The biaxial strain in the (001) plane is to be found at which Ti5NbO12 (C2/m) has a density of 4.64 g/cm³, within 0.01 g/cm³. Calculations are done with PET-MAD-S 1.6 in UPET. Runs can be performed at the following settings only: -2.4, -1.6, -0.8 and 0 %.

The search begins at 0 %, which gives 4.54 g/cm³.

So far the result is too low. It is known that stretching a crystal usually lowers its density. The next setting was therefore −1.6 %, which gave 4.64 g/cm³. With this, the target of 4.64 g/cm³ is matched within the tolerance. The search ends here.